This part records a search among 10 crystals that contain oxygen for a bulk modulus of 221 GPa, within 5 GPa. Each candidate was calculated on its own with PBEsol in Quantum ESPRESSO.

Here are the candidates with their formation energy, as found in earlier calculations:

| candidate | formation energy (eV/atom) |
|---|---|
| Ca3SnO (Pm-3m) | -1.71 |
| KY2AgO4 (C2/m) | -2.50 |
| ZrHfTiGeO8 (I-4) | -3.04 |
| Sr2TiPbO6 (Fm-3m) | -2.47 |
| ScInO3 (cubic perovskite) | -1.85 |
| NaLiTa2O6 (R3) | -2.73 |
| AlGaCu2O4 (P-3m1) | -1.74 |
| ScInCu2O4 (R-3m) | -1.80 |
| Na6SO5 (P3) | -1.04 |
| MgHgO2 (R-3m) | -1.60 |

The choice of candidates follows earlier results for crystals that contain oxygen: there, those whose formation energy is higher mostly have a bulk modulus that is lower.

I started with Na6SO5, whose bulk modulus came out as 43 GPa.

To bring the value up, I turned to a crystal with a lower formation energy. That was ZrHfTiGeO8, at -3.04 eV/atom, which gave 221 GPa.

Since this result is within the tolerance, I stopped here. This is the crystal the search was for.